On the share of Al replaced by In required for a prescribed entropy at 298 K of AlCuO2 (R-3m)

The target is an entropy at 298 K of 24.6 J/(K·mol of atoms) for AlCuO2 (R-3m), within 0.4 J/(K·mol of atoms). The corresponding share of Al replaced by In is located by a sequence of PBEsol calculations in VASP. Only the settings 0, 33.3, 66.7 and 100 % are accessible to the calculations.

The search begins at 0 %, where the value is 16.4 J/(K·mol of atoms). The search began at an extreme of the available settings. The value obtained there was too low, which leaves only settings on one side. Of these, 66.7 % is taken next and gives 21.8 J/(K·mol of atoms).

The value moved towards the target but not far enough. Continuing in the same direction, the run at 100 % gives 24.4 J/(K·mol of atoms). The target, 24.6 J/(K·mol of atoms), is thus reached within the tolerance after three runs.

A complete record of the runs described above, in the order in which they were made, is given in the following table.

| share replaced (%) | entropy at 298 K (J/(K·mol of atoms)) |
|---|---|
| 0 | 16.4 |
| 66.7 | 21.8 |
| 100 | 24.4 |